### Finding the pressure at which TiPbSO2 (Amm2) reaches a set lattice parameter c

Sought is the pressure that brings the lattice parameter c of TiPbSO2 (Amm2) to 5.6233 Å, to within 0.0060 Å, as calculated with CHGNet 0.3.0 in the chgnet package. Runs can be done only at 0, 4, 8 and 12 GPa.

The first run, at 0 GPa, gives 5.6957 Å. Next step: 4 GPa, chosen because the value is too high and pressure usually shortens the lattice parameters. This run gives 5.6350 Å.

Further in the same direction, at 8 GPa, the result is 5.6072 Å. Final answer: none of the settings works. The results for 4 GPa and 8 GPa, two neighbouring settings, bracket the target of 5.6233 Å, but both lie outside the tolerance. The best is 4 GPa, with 5.6350 Å. Linear interpolation reaches the target at roughly 5.7 GPa.